The in-plane stress of Zn3Te2Se (P3m1) as a function of biaxial strain in the (0001) plane, with a search for a target value

At which biaxial strain in the (0001) plane does the in-plane stress of Zn3Te2Se (P3m1) reach 1.970 GPa, within 0.300 GPa? I answer this with Stillinger-Weber calculations in LAMMPS. I could only run the calculations at -2, -1, +1 and +2 %.

At -2 %, the first result is -3.251 GPa.

The last result was too low. Since more stretching needs more tensile stress, the target lies toward +1 %, and that run gave 1.171 GPa.

A straight line through the last two runs reaches the target at about +1.5 %. The nearest available setting is +2 %, which gives 2.152 GPa.

It meets the target of 1.970 GPa within the tolerance, so I made no further runs.